Goal: among 12 crystals that contain silver, find one whose elastic constant C12 is 113 GPa, allowing 4 GPa either way. We run LDA in VASP 6.6.1 for one candidate at a time. Earlier calculations give the formation energy for each candidate:

| candidate | formation energy (eV/atom) |
|---|---|
| Hf2AgIrSn2 (R3m) | -0.5450 |
| Ag3Sn (Cu3Au type) | -0.0219 |
| Ag3Au (Cu3Au type) | -0.0498 |
| AgAu2Sn (P-6m2) | 0.0055 |
| AlAgO2 (R-3m) | -2.3267 |
| YAg3C (Pm-3m) | 0.5096 |
| KAg2BN2 (I4/mmm) | -0.0468 |
| TlAg (P4/mmm) | 0.1618 |
| Li2AlAg (Heusler) | -0.1922 |
| CoAg (WC type) | 0.4858 |
| NiAg (WC type) | 0.2869 |
| LiAg7 (Fm-3m) | -0.0748 |

To choose among the candidates, we lean on earlier results for crystals that contain silver. In those, a higher formation energy mostly came with a higher elastic constant C12.

Our first calculation is for Ag3Sn. The result is 102 GPa. To bring the value up, we choose a crystal with a higher formation energy, namely TlAg (0.1618 eV/atom). The result is 65 GPa. The result for TlAg went the wrong way, so the formation energy alone does not decide it. We continue with the search. Since that falls short, we go for a higher formation energy. YAg3C, with a formation energy of 0.5096 eV/atom, gives 110 GPa. This crystal meets the target of 113 GPa within the tolerance, and the search ends.